## On the share of Te replaced by Se required for a chosen lattice parameter a in Te (Pm-3m)

The task is to determine the share of Te replaced by Se that brings the lattice parameter a of Te (Pm-3m) to 3.1580 Å ± 0.0200 Å, by calculations with PET-OMAD-S in UPET. Only the settings 0, 25, 75 and 100 % can be computed.

At 75 %, the starting point, the result is 2.8794 Å. This is too low, and one run does not show which direction to take. A second run at 25 % gives 3.0609 Å. Since the last change fell short of the target, the search goes further, to 0 %. It yields 3.1455 Å. With the target at 3.1580 Å, the result falls within the tolerance. The search therefore stops.